# Finding the share of Sn replaced by Si that gives MgSnN2 (R3m) a chosen lattice parameter c

At which share of Sn replaced by Si does the lattice parameter c of MgSnN2 (R3m) reach 16.977 Å, within 0.050 Å? This section answers the question with PBE calculations in the unnamed code. Keep in mind that the settings are fixed in advance. Only 0, 25, 50, 75 and 100 % can be used.

The search begins with a run at 100 %, which gives 15.993 Å. The first run used a setting at one end of the range, and its value came out too low. Only settings on one side remain, so the next run uses 50 %. It gives 16.499 Å. The last two runs define a straight line, which crosses the target at about 3 %. At 0 %, the nearest available setting, the result is 16.964 Å. With this result close enough to 16.977 Å, the search ends after three runs.